We search for the biaxial strain in the (001) plane that brings the mean nearest-neighbour distance of W3MoTe6Se2 (Pm) to 2.649 Å within 0.002 Å, using r2SCAN+D3(BJ) in VASP. The available runs cover -4.5, -3, -1.5 and 0 % and no settings in between.

Starting at 0 %, the result is 2.686 Å. The current result is too high, and stretching a crystal usually moves its atoms apart. The search therefore tries −3 % next and obtains 2.661 Å.

The linear estimate from the last two runs puts the target near −4.4 %. We run the closest setting, −4.5 %, and get 2.650 Å. The result lies within the tolerance, which ends the search after three runs.